We screen 11 crystals that contain indium for an effective electron mass of 0.25 mₑ, allowing 0.02 mₑ, with sequential PBEsol calculations in VASP 6.6.1. The table below gives the band gap of every candidate from earlier calculations.

```
candidate,band gap (eV)
MgInS2I (P2/m),1.0
AlGaIn4P6 (Cm),1.0
K2AlInTe4 (I-42m),1.2
Al2In2SbAs3 (Fmm2),0.4
InF3 (R-3c),4.1
In2TeS2 (I4_1md),1.5
ScIn6BN8 (P-42m),0.4
Al2InBN4 (Pm),2.3
Ga2InBN4 (Pm),1.3
Ba2YInSe5 (Cmc2_1),1.1
AlInB3N5 (Cm),1.9
```

In earlier results for crystals that contain indium, crystals with a larger band gap mostly show a larger effective electron mass. The search relies on this trend.

Our first calculation, for Al2In2SbAs3, gives 0.05 mₑ. The result lies below the target, which points to AlInB3N5 with its larger band gap of 1.9 eV. It yields 0.49 mₑ. From a straight line through the two most recent results, the target corresponds to a band gap of about 1.1 eV. The closest remaining crystal is Ba2YInSe5 (1.1 eV), with a result of 0.20 mₑ. A straight line through the last two results puts the target at a band gap of about 1.2 eV. Of the remaining candidates, K2AlInTe4 comes closest (1.2 eV) and gives 0.31 mₑ. The search does not yield a crystal. By the guiding rule and the computed results, a suitable crystal has a band gap above 1.1 eV and below 1.2 eV. None of the candidates left untried meets this condition. The nearest value among the results belongs to Ba2YInSe5 and amounts to 0.20 mₑ.